**Finding the share of Ca replaced by Mg at which CaF2 (fluorite) reaches a target volume per atom**

At which share of Ca replaced by Mg the volume per atom of CaF2 (fluorite) comes to 13.33 Å³, within 0.20 Å³, is settled here by calculations with MACE-MPA-0 in MACE 0.3.16. Within this work, runs are possible at 0, 25, 50, 75 and 100 % and at no other settings.

A first run is made at 75 % and gives 11.24 Å³. One run does not reveal in which direction a higher value lies, so a second run is made at 100 %. The result is 10.23 Å³.

From a straight line through the last two points, about 23 % should reach the target. Running at the nearest setting, 25 %, gives 13.20 Å³. The tolerance is satisfied at this point, which concludes the search.